The aim is to find which of 13 crystals that contain magnesium has a mean nearest-neighbour distance of 2.7623 Å, within 0.0300 Å. The mean nearest-neighbour distance is calculated for one candidate at a time with PBE in VASP 6.6.1. Known values of mean atomic mass for all candidates are listed here.

| candidate | structure | mean atomic mass (u) |
|---|---|---|
| Mg2Hg3Pt3 | Pm | 154.5 |
| Mg3NiO4 | Pm-3m | 24.5 |
| Mg2Pb4SeS5 | P3m1 | 93.1 |
| MgBeTe4 | P2_1/c | 90.6 |
| MgZn3SeS3 | R3m | 49.4 |
| MgZn2SnO4 | P3m1 | 42.2 |
| MgSnSe2 | R-3m | 75.2 |
| Sr2CaMgF8 | I4/mmm | 32.6 |
| CaMgGe | half-Heusler | 45.7 |
| MgCoPCl | I-4m2 | 37.4 |
| Mg2TeS | R-3m | 52.1 |
| MgZn6CdO8 | Imm2 | 41.1 |
| MgGeN2 | R3m | 31.2 |

Earlier results for crystals that contain magnesium show that those with a higher mean atomic mass mostly have a larger mean nearest-neighbour distance. This guides the choice of the next candidate.

The search starts with MgZn6CdO8, which gives 1.9853 Å. Below target. Next is MgBeTe4, chosen for its higher mean atomic mass (90.6 u), with the result 2.7230 Å. On a linear estimate, the target corresponds to a mean atomic mass of about 93.2 u. Among the candidates not yet tried, Mg2Pb4SeS5 is closest with 93.1 u. Its result is 2.6656 Å. The value for Mg2Pb4SeS5 went the wrong way, which shows that mean atomic mass does not fully determine the result. The search continues. To bring the value up, Mg2Hg3Pt3 is calculated next, with a higher mean atomic mass of 154.5 u. It yields 2.7626 Å. This crystal meets the target, which ends the search.